## Screening of crystals of three elements for a given Young's modulus

This section searches 11 crystals of three elements for a Young's modulus of 116.84 GPa ± 10.00 GPa. Calculations use MACE-MPA-0 in MACE 0.3.16, one candidate at a time. Values of the mean nearest-neighbour distance, known from earlier calculations, are:

```
candidate          mean nearest-neighbour distance (Å)
LiMg2Zn (Heusler)                               2.8604
NiAuPb4 (I422)                                  2.9802
BaHfSe2 (R3m)                                   2.7156
HfTiN2 (P-6m2)                                  2.2097
CuPdIr4 (P4/mmm)                                2.5848
Al8Cu3Ru (C222)                                 2.5469
InCuAg2 (P3m1)                                  2.7772
ScGa5N6 (Cm)                                    1.9664
Hg3Te2S (I-4m2)                                 2.7650
ScAl3N4 (Pm-3m)                                 2.1143
MgZn3O4 (Pm-3m)                                 2.1601
```

Among crystals of three elements, a larger mean nearest-neighbour distance has mostly gone with a lower Young's modulus in earlier results, and the search uses this.

For Hg3Te2S, the first candidate, the calculation gives 38.97 GPa.

Since the value is below the target, Al8Cu3Ru is chosen for its smaller mean nearest-neighbour distance (2.5469 Å). Result: 119.43 GPa.

This crystal fits the search, which ends after two runs.